Worked example: tuning the band gap of K2Se (antifluorite) through the pressure

Suppose we need K2Se (antifluorite) with a band gap of 3.899 eV, within 0.020 eV. Which pressure achieves this? Calculations with PBE0@PBE in GPAW will tell. These values were computed on structures relaxed beforehand with PBEsol. Calculations are available only at the following settings: 0, 1, 2 and 3 GPa.

At 0 GPa, the first result is 3.778 eV. Here the first result is too low, and it came from an extreme setting. That leaves settings on one side only. Taking 2 GPa next, we obtain 4.011 eV.

The linear estimate from the last two runs is about 1.0 GPa. Taking the nearest setting, 1 GPa, we find 3.906 eV. This is within the tolerance, so the search ends.